Which of 8 crystals that contain magnesium has a minimum direct gap of 6.23 eV within 0.10 eV? Candidates are calculated one after the other with evGW0@PBEsol in VASP 6.6.1. Structures were taken from a prior relaxation with r2SCAN.

The following table lists the candidates with their mean atomic masses, which are known beforehand.

\begin{tabular}{lrr}
\hline
candidate & structure & mean atomic mass (u) \\
\hline
MgO & rock salt & 20 \\
Mg2SeS & I-42d & 40 \\
MgCd3S4 & I-42m & 61 \\
MgO & CsCl type & 20 \\
MgZn2O3 & P3m1 & 34 \\
MgO & zinc blende & 20 \\
MgSn2O3 & P3m1 & 52 \\
CaMg3Se4 & Cm & 54 \\
\hline
\end{tabular}

Earlier results show that minimum direct gaps of crystals that contain magnesium mostly fall as their mean atomic masses rise. The choice of candidates follows this.

Starting with MgCd3S4, the result is 2.76 eV.

The result falls short of the target. The next candidate has a lower mean atomic mass: MgZn2O3 (34 u), which gives 3.25 eV.

Below target. Next is MgO (CsCl type), with a lower mean atomic mass (20 u). Result: 6.17 eV.

The target is reached with MgO (CsCl type) (6.17 eV), after three runs.